## Screening of crystals of three elements for a target minimum direct gap

Which of 12 crystals of three elements has a minimum direct gap of 1.33 eV, within 0.20 eV? Candidates were calculated one at a time using DD-PBE0 in VASP 6.6.1. The structures were not relaxed in these runs. They had been relaxed earlier with r2SCAN.

Known values of the mean atomic mass for the candidates are tabulated below.

| candidate | mean atomic mass (u) |
|---|---|
| Zn2HgS3 (R3m) | 71.25 |
| GaAlP2 (Pmn2_1) | 39.66 |
| Ba2AuN (R3m) | 121.41 |
| LaAlO3 (R-3c) | 42.78 |
| Al4GaN5 (I-4) | 24.77 |
| SiGeO4 (Cmmm) | 27.45 |
| Al2GaAs3 (I-4m2) | 58.08 |
| MgZn2S3 (R3m) | 41.87 |
| TiGeO4 (Cmmm) | 30.75 |
| BeGeN2 (I-42d) | 27.41 |
| SrHfO3 (P6_3/mmc) | 62.82 |
| Al4GaSb5 (I-4) | 78.65 |

For crystals of three elements, earlier results indicated that the minimum direct gap was mostly smaller where the mean atomic mass was higher. The search made use of this.

1. The initial candidate, SiGeO4, yielded a minimum direct gap of 6.10 eV.
2. Too high. The next candidate, Al4GaSb5, had a higher mean atomic mass (78.65 u) and gave 1.61 eV.
3. Since the value exceeded the target, Ba2AuN was chosen for its higher mean atomic mass of 121.41 u. The result was 1.35 eV.

The result met the target of 1.33 eV within the tolerance, so this was the crystal being sought.